For Cd5Hg3SeS7 (R3m), the strain along [0001] under uniaxial stress is sought at which the density equals 5.56 g/cm³, with a tolerance of 0.01 g/cm³. The values are obtained from calculations with PBE in VASP 6.6.1. The set of permitted settings comprises 0, +1.5, +3 and +4.5 % and nothing beyond these.

At 0 %, the first run produces a value of 5.66 g/cm³.

It is known that stretching a crystal usually lowers its density. As the value at this stage is too high, the search proceeds to +3 %, which gives 5.60 g/cm³.

According to a linear estimate from the last two runs, the target lies at about +5.0 %. The calculation is carried out at +4.5 %, the nearest available setting, and produces 5.56 g/cm³.

The value falls within the accepted tolerance, which brings the search to an end after three runs.